ZnCd3Te4 (P-43m), lattice parameter a. Want 6.0924 Å, within 0.0300 Å. Will scan share of Te replaced by S. r2SCAN calculations in GPAW. Settings are limited to 0, 25, 50, 75 and 100 %. Other values cannot be run.

First run at 25 %: 6.2574 Å. Too high. One run does not show which way to go. Second run at 0 %: 6.4272 Å. A line through the last two points hits the target near 49 %. Closest option is 50 %. Got 6.0868 Å. Result at 50 % is 6.0868 Å. That meets 6.0924 Å. Stopping here.